# Finding a crystal with a chosen minimum direct gap among crystals of space group R3m

Among 12 crystals of space group R3m, which one reaches a minimum direct gap of 0.296 eV, within 0.060 eV? We calculate the minimum direct gap with r2SCAN in VASP 6.6.1, candidate by candidate. The atomic positions and cells had already been relaxed with PBE+D3(BJ). Each candidate's mean atomic mass is known in advance, as follows:

| candidate | mean atomic mass (u) |
|---|---|
| InSbSe3 | 94.70 |
| LiInPI | 69.91 |
| ScBiTeSe2 | 107.90 |
| SiPbCS | 69.84 |
| LiInPBr | 58.16 |
| Bi3SbSe6 | 122.25 |
| GaInS2 | 62.17 |
| LiInPCl | 47.05 |
| BiSbTe2Se | 132.98 |
| WO2 | 71.95 |
| BiSbS3 | 85.38 |
| ZnSnTeSe | 97.67 |

Earlier results on crystals of space group R3m help here. Where the mean atomic mass is higher, the minimum direct gap is mostly smaller. The next candidate is chosen on this basis. The search begins with InSbSe3, which gives 0.608 eV. The result is too high. ScBiTeSe2 has a higher mean atomic mass, namely 107.90 u. It comes out at 0.933 eV. The rule of thumb does not hold for ScBiTeSe2. Its result moved away from the target. Clearly, the mean atomic mass is not the only factor. We are above the target. We pick a crystal with a higher mean atomic mass. That is BiSbTe2Se, with 132.98 u, and it gives 0.173 eV. The linear estimate from the last two results is a mean atomic mass of about 128.92 u. Among the remaining candidates, Bi3SbSe6 is nearest, with 122.25 u. The result is 0.273 eV. The target was 0.296 eV. This crystal meets it, so the search stops here.